At which biaxial strain in the (0001) plane does the density of InAgO2 (R-3m) come to 6.46 g/cm³, within 0.02 g/cm³? We answer this with PBE runs in VASP 6.6.1. We can run the calculations only at 0, +1.5, +3 and +4.5 %.

The run at 0 % gives 6.89 g/cm³. We know that stretching a crystal usually lowers its density. With the value too high, the next setting is +1.5 %, and it returns 6.74 g/cm³.

We fit a straight line to the last two runs, which hits the target near +4.3 %. The run at +4.5 %, closest to that, gives 6.46 g/cm³. The value is close enough to 6.46 g/cm³, so the search closes after three runs.